Among 11 crystals that contain molybdenum, we calculate the elastic constant C12 of one candidate at a time with PET-MAD-S 1.6+D3(BJ) in UPET, looking for one within 5.00 GPa of 50.30 GPa.

We can start from earlier results, which give the following values of formation energy for the candidates.

```
candidate  structure  formation energy (eV/atom)
MoTeSe         P-6m2                       -0.51
MoS2             R3m                       -1.07
MoTeSe           R3m                       -0.51
ZnMoN2      P6_3/mmc                       -0.51
MoSeS            R3m                       -0.91
MoPBr         P6_3mc                       -0.36
CaMoN2      P6_3/mmc                       -1.18
MoAsF            R3m                       -0.99
MoSeS          P-3m1                       -0.90
WMoTe4         P-6m2                       -0.20
Mo4Te3Se5       P3m1                       -0.56
```

Among crystals that contain molybdenum, a higher formation energy has mostly gone together with a lower elastic constant C12 in earlier results. That helps decide which candidate to try.

The search begins with CaMoN2, giving 153.61 GPa. The value lies above the target. A crystal with a higher formation energy should help, so Mo4Te3Se5 (-0.56 eV/atom) is next, giving 23.23 GPa. The result is below the target, so we turn to a crystal with a lower formation energy, namely MoSeS (P-3m1) (-0.90 eV/atom), which gives 38.42 GPa. A linear estimate from the last two results points to a formation energy near -1.17 eV/atom. Of those still untested, MoS2 is closest at -1.07 eV/atom, and it comes out at 72.13 GPa. The linear estimate from the last two results is a formation energy of about -0.96 eV/atom. That makes MoAsF, with -0.99 eV/atom, the nearest remaining match, and it gives 48.47 GPa. This is the crystal we were looking for.